### Selecting among elemental crystals by elastic constant C11

Calculations with revTPSS in VASP are used to find, among 12 elemental crystals, one whose elastic constant C11 is 317.8 GPa within 20.0 GPa. Candidates are taken one at a time.

For each candidate, the volume per atom is already known from previous calculations and is tabulated below.

| candidate | volume per atom (Å³) |
|---|---|
| Mo (bcc) | 15.6 |
| La (fcc) | 34.6 |
| Ir (fcc) | 14.1 |
| Fe (bcc) | 10.9 |
| Au (bcc) | 17.1 |
| Sn (diamond) | 35.1 |
| Ti (fcc) | 16.9 |
| Rh (fcc) | 13.7 |
| C (diamond) | 5.6 |
| Pd (fcc) | 14.6 |
| Cu (fcc) | 11.2 |
| Pt (fcc) | 15.0 |

For elemental crystals, previous results indicate that the volume per atom and the elastic constant C11 tend to move in opposite directions, a larger volume per atom mostly accompanying a lower elastic constant C11. The next candidate is chosen with this in mind.

First, La is calculated, giving an elastic constant C11 of 41.1 GPa. The value is too low. A crystal with a smaller volume per atom is taken next, Au (17.1 Å³), and gives 166.7 GPa. This is too low, so the next candidate has a smaller volume per atom: Cu, with 11.2 Å³. It gives 222.2 GPa. Since the result falls short of the target, C is chosen next for its smaller volume per atom of 5.6 Å³. Its value is 1051.8 GPa. A linear estimate from the last two results places the target at a volume per atom of about 10.6 Å³. The nearest remaining candidate is Fe, at 10.9 Å³, which yields 328.1 GPa. Being within the tolerance, this crystal satisfies the search, and no further candidates are examined.